To identify, among 12 crystals of space group C2/m, a crystal with a mean nearest-neighbour distance of 2.492 Å to within 0.040 Å, PBEsol calculations in GPAW 26.7.0 are carried out for one candidate after another. The following table lists the known mean atomic mass of all candidates.

| candidate | mean atomic mass (u) |
|---|---|
| Ge5Sn2Te7 | 106.7 |
| NbCuO3 | 40.9 |
| NaIn2AgS4 | 61.1 |
| TaNbGa6 | 86.5 |
| MgHgTe10 | 125.1 |
| TiSiGe | 49.5 |
| Li4NiPdAs4 | 49.3 |
| Si7C | 26.1 |
| Al2CuB6 | 20.3 |
| NbWSi4 | 64.8 |
| Ti4Pb2O9F2 | 46.3 |
| Sc2Ge3Te3Se3 | 84.3 |

Which candidate to try is decided with reference to crystals of space group C2/m, for which earlier work shows that a higher mean atomic mass is mostly accompanied by a larger mean nearest-neighbour distance. The calculation for Sc2Ge3Te3Se3, the first candidate, yields 2.747 Å. To lower the result, a candidate with a lower mean atomic mass is needed, and NaIn2AgS4 (61.1 u) is calculated next, giving 2.650 Å. Of the candidates not yet calculated, Si7C, with a mean atomic mass of 26.1 u, lies nearest to the linear estimate of 23.3 u. It gives 2.146 Å. A straight line through the last two results puts the target at a mean atomic mass of about 50.1 u. Of the remaining candidates, TiSiGe comes nearest (49.5 u), and it gives 2.514 Å. This is the crystal that was sought, and the search ends after four runs.